## GaAs (zinc blende): biaxial strain in the (110) plane needed for a given mean nearest-neighbour distance

For GaAs (zinc blende), the question is which biaxial strain in the (110) plane gives a mean nearest-neighbour distance of 2.507 Å within 0.001 Å. Each run is a GFN1-xTB calculation in tblite. The entries for this crystal cover -1.5, -0.75, 0, +0.75 and +1.5 % and no other settings.

The first run, at 0 %, gives 2.501 Å. So far the value is too low. It is known that stretching a crystal usually moves its atoms apart. Accordingly +0.75 % is tried next and yields 2.504 Å. The last two results, joined by a straight line, point to about +1.50 %. At +1.5 %, the nearest setting, the result is 2.507 Å. This is within the tolerance of the target, and the search ends after three runs.